We searched 12 crystals that contain zirconium for a crystal whose formation energy equals -2.8561 eV/atom to within 0.0700 eV/atom, calculating one candidate at a time with SevenNet-0 in SevenNet.

For each candidate, the mean nearest-neighbour distance was already available from earlier calculations and is listed here.

<table>
<tr><th>candidate</th><th>mean nearest-neighbour distance (Å)</th></tr>
<tr><td>LiZr2SbO6 (P4/mmm)</td><td>2.223</td></tr>
<tr><td>Sr2ZrPbO6 (Amm2)</td><td>2.196</td></tr>
<tr><td>ZrTi2GeO8 (Cmm2)</td><td>1.954</td></tr>
<tr><td>Zr2SN (R-3m)</td><td>2.401</td></tr>
<tr><td>Zr3Hf2NbZn6 (Cmm2)</td><td>2.761</td></tr>
<tr><td>Zr2NO (R-3m)</td><td>2.286</td></tr>
<tr><td>Zr3CN2 (P-3m1)</td><td>2.311</td></tr>
<tr><td>Zr6Al2CO (C2/m)</td><td>2.404</td></tr>
<tr><td>ZrHfSiGeO8 (I-4m2)</td><td>1.776</td></tr>
<tr><td>Zr2HfN3 (C2/m)</td><td>2.271</td></tr>
<tr><td>ZrAs (P6_3/mmc)</td><td>2.730</td></tr>
<tr><td>ZrTiGe2O6 (R3m)</td><td>1.957</td></tr>
</table>

Among crystals that contain zirconium, earlier results showed that the formation energy was mostly higher where the mean nearest-neighbour distance was larger, and candidates were chosen accordingly.

For Zr2HfN3, the first crystal calculated, the result was -1.7397 eV/atom. The result was too high, so a crystal with a smaller mean nearest-neighbour distance was chosen next: ZrTi2GeO8, with a mean nearest-neighbour distance of 1.954 Å. It gave -2.7340 eV/atom. Since the value exceeded the target, the next candidate had a smaller mean nearest-neighbour distance. This was ZrHfSiGeO8 (1.776 Å), which gave -2.8672 eV/atom. This crystal met the requirement, and the search ended after three runs.